### Which strain along [010] under uniaxial stress gives TaNO (C2/m) the wanted band gap

Runs with PBEsol in Quantum ESPRESSO determine at which strain along [010] under uniaxial stress the band gap of TaNO (C2/m) equals 2.17 eV, within 0.01 eV. The available runs cover 0, +0.75, +1.5 and +2.25 % and no other settings.

We start at +2.25 % and obtain 2.04 eV. An extreme setting gives the first value, and that value is too low. The search therefore continues on the one remaining side with +1.5 %, which returns 2.11 eV. A straight line through the two latest results meets the target near +0.86 %, so the next run uses +0.75 % and returns 2.17 eV. The target of 2.17 eV is met within the tolerance, so no further run is needed.